I searched for the biaxial strain in the (001) plane at which the mean nearest-neighbour distance of ZnCdTe2 (P-4m2) comes to 2.711 Å, with a tolerance of 0.001 Å, running PBE in VASP. I can only run the calculations at -3, -2, -1 and 0 %, so the answer has to come from one of those settings.

I started at 0 % and got 2.736 Å. The current value is too high. I went to −1 % because stretching a crystal usually moves its atoms apart, and that run returned 2.727 Å. A straight line through the last two runs reaches the target at about −2.8 %. The nearest setting I can use is −3 %, which gives 2.711 Å. That is within the tolerance, so I stopped there.